Tuning the density of states near the Fermi level of TiNbN2 (P4/mmm) by share of N replaced by C

Goal: find the share of N replaced by C that brings the density of states near the Fermi level of TiNbN2 (P4/mmm) to 0.309 states/eV per atom, give or take 0.006 states/eV per atom. Method: LDA, code: VASP. The setup allows runs at 0, 25, 50, 75 and 100 % and at nothing in between.

A first calculation at 0 % yields 0.451 states/eV per atom. With the first run at an end of the range and its value too high, there is just one side left to search. Next in line is 50 %, giving 0.344 states/eV per atom.

Fitting a straight line to the last two runs gives an estimate of about 66 %. We take 75 %, as close as we can get, and obtain 0.326 states/eV per atom. The linear estimate from the two latest results is about 99 %. At 100 %, the nearest available setting, the result is 0.312 states/eV per atom. That is close enough to 0.309 states/eV per atom to count, so the search ends after four runs.